Thickness of a film with (11-20) faces as a route to a target work function in WP (WC type)

Calculations with PBEsol in GPAW 26.7.0 are used to find the thickness of a film with (11-20) faces at which WP (WC type) has a work function of 4.675 eV. A deviation of up to 0.010 eV is accepted. The search is limited to the settings 4.8, 6.4, 8 and 9.6 Å, since runs are possible there and nowhere else.

At 4.8 Å, the first value is 4.547 eV. The first run used a setting at one end of the range, and its result was too low. Only settings on one side of it remain. The next run uses 8 Å and gives 4.742 eV. The results at 4.8 Å and 8 Å bracket the target. The next run is at 6.4 Å, in between, and gives 4.670 eV. That lies within the tolerance around the target of 4.675 eV. The search stops here.